Search over strain along [1-100] under uniaxial stress for the density of SiC (R3m)

Target: density of SiC (R3m) at 3.256 g/cm³ ± 0.007 g/cm³. Variable: strain along [1-100] under uniaxial stress. Method PBEsol, program unnamed. Runs are available only at -3, -1.5, 0, +1.5 and +3 %.

At 0 %: 3.221 g/cm³.

Because stretching a crystal usually lowers its density, a value that is too low calls for a step toward -3 %. Run at -3 %: 3.288 g/cm³.

Estimate by straight line: -1.6 %. Next run at -1.5 %: 3.255 g/cm³.

That meets the tolerance. No further runs needed.